**Setting the volume per atom of BP (wurtzite) through the choice of biaxial strain in the (0001) plane**

At which biaxial strain in the (0001) plane does the volume per atom of BP (wurtzite) reach 11.534 Å³, within 0.020 Å³? PBE calculations in GPAW answer this. Calculations are limited to the settings -1, -0.5, 0, +0.5 and +1 %.

The run at 0 % comes first and returns 11.768 Å³. So far the result is too high, and stretching a crystal usually gives it more volume. The search therefore moves to -1 % and obtains 11.547 Å³. That meets the target 11.534 Å³ within the tolerance. Search complete after two runs.